At which biaxial strain in the (010) plane does the density of Al5In3Sb4As2P2 (Cm) reach 4.586 g/cm³, within 0.007 g/cm³? This is answered by calculations with PET-OMAD-S in UPET 0.3.1. The possible settings for a run are limited to -0.8, 0, +0.8 and +1.6 %, so the answer has to be found among these values.

At 0 %, the starting point, the calculation gives 4.542 g/cm³. Because stretching a crystal usually lowers its density, a result that is too low tells us which side to search next. The protocol takes -0.8 % and obtains 4.585 g/cm³. The result lies close enough to the target of 4.586 g/cm³, and the search stops after two runs.